Target: a mean nearest-neighbour distance of 2.436 Å for TiS (NiAs type), within 0.001 Å. Setting varied: biaxial strain in the (0001) plane. Each run is calculated with LDA in VASP 6.6.1. Runs are available only at the following settings: 0, +0.75, +1.5 and +2.25 %.

The first run, at 0 %, gives 2.432 Å. +1.5 % is chosen next because the value is too low and stretching a crystal usually moves its atoms apart. The calculation returns 2.442 Å.

A straight line through the last two runs reaches the target at about +0.60 %. The nearest available setting is +0.75 %, which gives 2.437 Å. That lies within the tolerance, which ends the search.